The lattice parameter a of Ca2GeO4 (I4/mmm) should come to 3.6930 Å, within 0.0060 Å. I search over the pressure, with PBEsol in the unnamed plane-wave code. I have no settings other than 0, 5, 10 and 15 GPa to work with.

I start at 0 GPa. It gives 3.7381 Å. Current result: too high. Because pressure usually shortens the lattice parameters, the next setting is 5 GPa. It gives 3.6935 Å. This is close enough to 3.6930 Å. The search ends after two runs.